Among 15 crystals of four elements, we look for one with a band gap of 2.17 eV, to within 0.10 eV. Each candidate is calculated in turn, with AM05 in SIESTA. The structures used here had already been relaxed with PBEsol.

The table below gives the mean atomic mass of each candidate, which is known beforehand.

| candidate | mean atomic mass (u) |
|---|---|
| Sr3ZrTi2O9 (P-3m1) | 39.6 |
| HfNiSiGe (Pmn2_1) | 84.5 |
| HfCr2CN2 (I4/mmm) | 53.8 |
| Sr2CdOsO6 (Fm-3m) | 57.4 |
| InGaZnO4 (R3m) | 44.8 |
| ScAl6GaN8 (C2/m) | 24.3 |
| TiCuRuW (P4mm) | 99.1 |
| Ba2HfNbO6 (P4/mmm) | 64.2 |
| Al2GaSb2As (I-4m2) | 73.7 |
| Ba10Br4N5Cl (R-3m) | 89.9 |
| KYTi2O6 (I-42m) | 32.0 |
| AlInSbP (R3m) | 73.6 |
| CaHfAl2O6 (Imm2) | 36.9 |
| AlGa2In2As5 (R3m) | 77.1 |
| Nb3Mo3CN5 (P4mm) | 54.1 |

For crystals of four elements, earlier results suggest a simple rule: a higher mean atomic mass mostly means a smaller band gap. We follow it here.

Starting with ScAl6GaN8, we get 2.53 eV.

Above the target, so we choose KYTi2O6, whose mean atomic mass of 32.0 u is higher, and obtain 2.08 eV.

This crystal meets the target, and we stop after two runs.